At what share of P replaced by As is the density of TaWMoP3 (Amm2) equal to 11.69 g/cm³, within 0.06 g/cm³? We settle this with LDA calculations in GPAW 26.7.0. Keep in mind that the runs are limited to 0, 33.3, 66.7, 83.3 and 100 %.

At 66.7 %, the first result is 11.50 g/cm³. The value is too low, and one run alone does not show the direction, so we add a run at 83.3 %. Result: 11.69 g/cm³. That is within the tolerance, so the search ends here after two runs.